To find the strain along [1-100] under uniaxial stress at which BN (P6_3/mmc) has a minimum direct gap of 4.26 eV, within 0.01 eV, a series of LDA calculations was run in FLEUR MaX-R8.1. Structural relaxation was carried out in advance with r2SCAN+rVV10, and the values were calculated for those structures. Runs can be performed at 0, +1.2, +2.4 and +3.6 %, and at no settings in between.

We start at +3.6 %, where the calculation yields 4.24 eV.

The opening run sat at one end of the available settings, and the value it produced was too low. The remaining candidates all lie on one side, so +2.4 % comes next. Its result is 4.30 eV. Both neighbouring settings, +2.4 % and +3.6 %, miss the tolerance, although the target of 4.26 eV lies between their results. The search therefore reports +3.6 % as the closest, with 4.24 eV. Interpolating linearly between the two results gives an estimate of about +3.2 %.